Exercise: find the pressure for which the lattice parameter a of Mg2Si (antifluorite) equals 6.24 Å to within 0.01 Å. We use PET-OMat-S, as implemented in UPET. The allowed settings are 0, 1.5, 3 and 4.5 GPa, and no others.

The first run is at 0 GPa. It gives 6.37 Å. We have a value that is too high. It is known that pressure usually shortens the lattice parameters. That points the search toward 1.5 GPa. With 1.5 GPa we obtain 6.31 Å.

A straight line through the last two runs reaches the target at about 3.2 GPa. The nearest available setting is 3 GPa. It gives 6.25 Å. The value matches the target within the tolerance. The search is complete after three runs.